**Which of the crystals of space group Pmm2 that contain oxygen had the wanted minimum direct gap**

To find which of 10 crystals of space group Pmm2 that contain oxygen reached a minimum direct gap of 3.23 eV, within 0.03 eV, candidates were calculated singly with SCAN in VASP 6.6.1. The structures used here had first been relaxed with r2SCAN.

Before the search, the mean atomic mass was on hand for all candidates:

| candidate | mean atomic mass (u) |
|---|---|
| BaSrZr2O6 | 50 |
| Ba2SrTi3O9 | 43 |
| Ba3HfTi2O9 | 55 |
| Ti2SnPb3O9 | 65 |
| Ta3NbO10 | 57 |
| ZrTi2Pb3O9 | 64 |
| Zr3TiO8 | 37 |
| Sr2HfTiO6 | 50 |
| ZrHf2TiO8 | 52 |
| HfTi2Pb3O9 | 69 |

This rule held for crystals of space group Pmm2 that contain oxygen in earlier results: those with a higher mean atomic mass mostly had a smaller minimum direct gap. It shaped the order of the search. BaSrZr2O6 was calculated first. Its minimum direct gap came to 4.07 eV. The value was too high, pointing to a higher mean atomic mass. The next candidate, HfTi2Pb3O9 with 69 u, gave 2.62 eV. According to a linear estimate, the target corresponded to a mean atomic mass of about 61 u. The best match left was ZrTi2Pb3O9, at 64 u, giving 2.66 eV. That was too low, so the next candidate had a lower mean atomic mass: ZrHf2TiO8, with 52 u. It gave 3.23 eV. That was close enough to 3.23 eV, so this crystal was the one the search had been looking for. It took four runs.